# Finding the biaxial strain in the (0001) plane that sets the density of InBP2 (R3m)

Which biaxial strain in the (0001) plane brings the density of InBP2 (R3m) to 4.29 g/cm³? We accept results within 0.01 g/cm³. Each run is done with GPAW 26.7.0 at the PBE level. Only the settings -3.6, -2.4, -1.2 and 0 % are available for runs.

The search begins at 0 %, with a result of 4.21 g/cm³. The last result is too low. The relevant physics is that stretching a crystal usually lowers its density. -2.4 % lies on the side this suggests. Its result is 4.37 g/cm³. A linear estimate from the last two points puts the target near -1.2 %. We run -1.2 %, the closest setting. It gives 4.29 g/cm³. That is close enough to 4.29 g/cm³. We stop after three runs.

The runs above are summed up in the next table. Rows follow the order of the runs.

| strain (%) | density (g/cm³) |
|---|---|
| 0 | 4.21 |
| -2.4 | 4.37 |
| -1.2 | 4.29 |